The search covers 12 crystals that contain rhodium for a formation energy of -0.40 eV/atom, within 0.06 eV/atom. Each candidate is run separately with PBE+U in VASP 6.6.1. Earlier calculations give the volume per atom of each candidate:

```
candidate              volume per atom (Å³)
CoRhPb3O6 (C2/c)                       14.9
Sm2MnRhO6 (P2_1/c)                     12.1
CoRhBO4 (Pnma)                          9.7
EuRhBC (P4_1)                          15.8
Gd2CoRh5B2 (P4/mbm)                    14.5
Eu2Rh6Ir6P7 (P-3)                      15.0
BaEu2Rh4Ge16 (I4/mmm)                  20.8
Eu2RhIrGe2 (Pmc2_1)                    20.6
Gd3Dy10Cu7Rh4 (R3m)                    22.9
Gd4Rh4Si3 (C2/c)                       19.4
EuRh4B (P6/mmm)                        15.8
Eu4Rh3Ir7B4 (R-3m)                     15.8
```

For crystals that contain rhodium, earlier results suggest that the formation energy is mostly higher where the volume per atom is larger, so the choice follows the volume per atom. Starting with Sm2MnRhO6, the calculated formation energy is -2.76 eV/atom. To go up, the next choice is Gd3Dy10Cu7Rh4, whose volume per atom of 22.9 Å³ is larger. It gives -0.33 eV/atom. To come down, the next choice is BaEu2Rh4Ge16, whose volume per atom of 20.8 Å³ is smaller. It gives -0.39 eV/atom. The result meets the target of -0.40 eV/atom, which ends the search with this crystal.